Which of 12 crystals of two elements has a Debye temperature of 672.90 K, within 20.00 K? The Debye temperature is calculated with r2SCAN in the unnamed plane-wave code for one candidate at a time. For each candidate the volume per atom is already known from earlier work of this kind and appears in the table that follows.

| candidate | volume per atom (Å³) |
|---|---|
| SnO2 (P4_2/mnm) | 12.09 |
| TaPt3 (Cu3Au type) | 15.65 |
| YH2 (fluorite) | 11.73 |
| In2S3 (R-3c) | 22.30 |
| TiP (rock salt) | 15.46 |
| LiAl (Fd-3m) | 15.95 |
| HfBe5 (P6/mmm) | 10.12 |
| NiSi (Pmmn) | 11.32 |
| ZrW (Cmmm) | 18.45 |
| TiMo3 (P2/m) | 15.62 |
| TiAl3 (Cu3Au type) | 15.47 |
| NiB (Cmcm) | 7.90 |

For crystals of two elements, previous results indicate that the Debye temperature is mostly lower where the volume per atom is larger. The search uses this to select candidates. For ZrW, the first candidate, the calculated Debye temperature is 249.21 K. The result is too low. The next candidate therefore has a smaller volume per atom: NiB, at 7.90 Å³, which gives 683.55 K. This crystal meets the target, and the search ends after two runs.